For Ba2In2O5 (Ima2), the share of Ba replaced by Sr is sought at which the formation energy equals −2.1460 eV/atom to within 0.0030 eV/atom. The runs were made in SevenNet 0.13.0 with SevenNet-0. The choice of setting is confined to 0, 25, 50, 75 and 100 %, as runs cannot be performed anywhere else.

A first run was made at 50 %, giving −2.1114 eV/atom. This value is too high, and from a single run the direction of the correction cannot be told, so a second run was made at 25 %. It gave −2.1063 eV/atom. Since the last step moved away from the target, a run on the other side, at 75 %, was made and gave −2.1325 eV/atom. The next run was made further along, at 100 %, because the last step had not gone far enough. It gave −2.1478 eV/atom. As the target is reached within the tolerance, the search is stopped. Four runs were made in all. The setting that would give exactly −2.1460 eV/atom is estimated at about 97.1 % by interpolation between the runs.

All completed runs are given in the following table, listed in the order in which they were made.

\begin{tabular}{lr}
\hline
share replaced (\%) & formation energy (eV/atom) \\
\hline
50 & -2.1114 \\
25 & -2.1063 \\
75 & -2.1325 \\
100 & -2.1478 \\
\hline
\end{tabular}